**Finding the biaxial strain in the (0001) plane that gives AuGe2SbTe5 (P3m1) the wanted volume per atom**

At what biaxial strain in the (0001) plane does AuGe2SbTe5 (P3m1) reach a volume per atom of 28.33 Å³, within 0.03 Å³? To find out, I run calculations with PBE in VASP. The calculations can be set up at -2, -1, 0, +1 and +2 %, and at no other settings.

Starting at -1 %, the calculation gives 27.92 Å³. The value so far is too low. Since stretching a crystal usually gives it more volume, the next run moves to +1 %, which gives 28.21 Å³.

A linear estimate from the last two points puts the target near +1.8 %. I run at +2 %, the closest setting, and get 28.34 Å³. The target of 28.33 Å³ is now met within the tolerance, so the search ends after three runs.